The question addressed here is what share of Ge replaced by Sn gives Ni2Pd4Ge3 (Amm2) a volume per atom of 14.6 Å³, within 0.1 Å³. It is answered by a sequence of optB88-vdW calculations in SIESTA. Calculations are available only at the following settings: 0, 33.3, 66.7 and 100 %.

The first run, at 66.7 %, gives 16.2 Å³.

As the result exceeds the target and the direction of change is not yet known, a further run follows at 0 %, giving 14.6 Å³. The result is within the tolerance, so no further run is needed. In total, two runs were made.